This search looks for the biaxial strain in the (10-10) plane at which the strain normal to the plane of Y2O3 (P-3m1) comes to 1.5 %, to within 0.3 %. CHGNet 0.3.0 calculations, run in the chgnet package. The grid of settings is fixed at -2, -1, +1 and +2 %, so every run has to use one of these.

Run 1: -2 %, result 3.1 %. As a crystal that is stretched in a plane usually gets thinner across it, a value that is too high calls for a step toward -1 %. That run gives 1.5 %. This is within tolerance of the target, so the search ends.